Runs in MACE with MACE-MPA-0 are used to find the share of As replaced by P at which the density of AlAsO4 (P3_121) comes to 2.895 g/cm³, to within 0.030 g/cm³. The choice is restricted to 0, 33.3, 66.7 and 100 %.

The first run, at 66.7 %, gives 2.652 g/cm³. Too low. The direction is not yet known, so a second run is made at 100 %. It gives 2.418 g/cm³. A straight line through the last two runs reaches the target at about 32 %. The nearest available setting, 33.3 %, gives 2.881 g/cm³. That is within the tolerance, so the search ends here.